Which of 8 crystals that contain indium has a transverse speed of sound of 2.15 km/s, within 0.07 km/s? The transverse speed of sound is calculated for one candidate at a time, with r2SCAN in the unnamed plane-wave code.

The following table lists the candidates with their mean atomic mass, known beforehand.

```
candidate    structure  mean atomic mass (u)
Sc2AlInN4         Pmmm                  36.0
In2Au        CdI2 type                 142.2
In5As2P3         I-4m2                  81.7
LuIn3       Cu3Au type                 129.9
Ga3InSbP3          R3m                  67.3
GaInO3             R32                  46.5
ScInN2           P-3m1                  46.9
In6Sb3AsP2        Pmm2                  99.3
```

Earlier results for crystals that contain indium show a trend. Those with a higher mean atomic mass mostly have a lower transverse speed of sound. We use this to guide the choice.

1. We start with GaInO3, which gives 3.42 km/s.
2. The value exceeds the target. In5As2P3, whose mean atomic mass is higher at 81.7 u, is calculated next. It gives 2.52 km/s.
3. The last two results, on a straight line, put the target near 96.2 u in mean atomic mass. The nearest remaining candidate, In6Sb3AsP2 (99.3 u), gives 2.19 km/s.

This crystal meets the target. The search took three runs.